Aim: find the strain along [010] under uniaxial stress at which ZnSO4 (Pnma) has a transverse strain of -0.32 %, within 0.03 %. The runs use PET-OMAD-S+D3(BJ) in UPET 0.3.1. For reference, the available settings are -1.6, -0.8, +0.8 and +1.6 %, and no others.

Starting at -0.8 %, the result is 0.17 %. Because a crystal that is stretched in one direction usually shrinks across it, and the current value is too high, +0.8 % is the setting to try next. It gives -0.17 %. The last two runs, joined by a straight line, point to roughly +1.51 %. Running at +1.6 %, the nearest available, gives -0.34 %. That is within the tolerance of the target, so the search stops here after three runs.